Screening crystals that contain oxygen for a target elastic constant C44

This entry follows a search through 12 crystals that contain oxygen for an elastic constant C44 of 19.3 GPa, within 3.0 GPa. Each candidate is calculated in turn with SevenNet-l3i5, using SevenNet 0.13.0.

Here is the formation energy for each candidate, taken from earlier calculations.

```
candidate   structure  formation energy (eV/atom)
TaAg2SbO6         R-3                       −1.45
ZrSi2SnO8       I-4m2                       −2.57
YScAl2O6        P-3m1                       −3.22
ScInO3           P3m1                       −2.42
Sr3MgNb2O9      P-3m1                       −2.86
Sr2NbPO6       P4/mmm                       −2.33
Cs2Zn3N2O      P6/mmm                       −0.01
Ba2SrNb3O9      P-3m1                       −2.76
Sr3MgO          Pm-3m                       −1.10
Sr2HfPbO6      P4/mmm                       −2.49
ScZnInO4          R3m                       −2.18
NaNb2CuO6          R3                       −2.09
```

In earlier results for crystals that contain oxygen, the ones with a higher formation energy have mostly had a lower elastic constant C44. We use this to pick the next candidate.

A first calculation for ScZnInO4 gives an elastic constant C44 of 49.5 GPa. Too high. We move to a higher formation energy and try TaAg2SbO6 (−1.45 eV/atom), which gives 80.2 GPa. TaAg2SbO6 didn't behave as the rule of thumb suggests, and the result drifted from the target. Other factors besides the formation energy matter here, and we keep going. Since that is too high, we pick Cs2Zn3N2O, whose formation energy is higher at −0.01 eV/atom. Its result is 1.9 GPa. The result is below the target, so the next candidate should have a lower formation energy. Sr3MgO, with −1.10 eV/atom, comes out at 19.4 GPa. That matches the target of 19.3 GPa, so the search ends here.